Adjusting biaxial strain in the (001) plane to reach a target mean nearest-neighbour distance in Si5C3 (Cm)

This search looks for the biaxial strain in the (001) plane that brings the mean nearest-neighbour distance of Si5C3 (Cm) to 1.8573 Å within 0.0010 Å. All runs use PET-OMat-S in UPET 0.3.1. The available settings are -2.4, -1.6, -0.8 and 0 %, and runs at settings in between are not possible.

The first run, at −2.4 %, gives 1.8431 Å. At present the value is too low. Physics tells us that stretching a crystal usually moves its atoms apart, so −1.6 % comes next. Its result is 1.8501 Å.

Using a straight line through the two latest results gives about −0.78 %, and the run at −0.8 %, the nearest setting, gives 1.8574 Å. This lies within the tolerance, so the search ends here.